For BP (zinc blende), the biaxial strain in the (111) plane is varied until the minimum direct gap comes to 4.197 eV within 0.030 eV, with each run calculated by DD-RSH-CAM in VASP 6.6.1. Before these calculations, all structures were relaxed with r2SCAN. The available settings are -3.6, -2.4, -1.2 and 0 %, and runs at settings in between are not possible.

The first run, at 0 %, gives 4.409 eV. Starting from an end setting gave a result that is too high. The search therefore proceeds in the one direction left open, to -2.4 %, where the result is 3.993 eV. Following a linear estimate from the last two results, the target lies near -1.2 %, so the next run is at -1.2 %. It gives 4.218 eV. With this result inside the tolerance, no further runs are needed.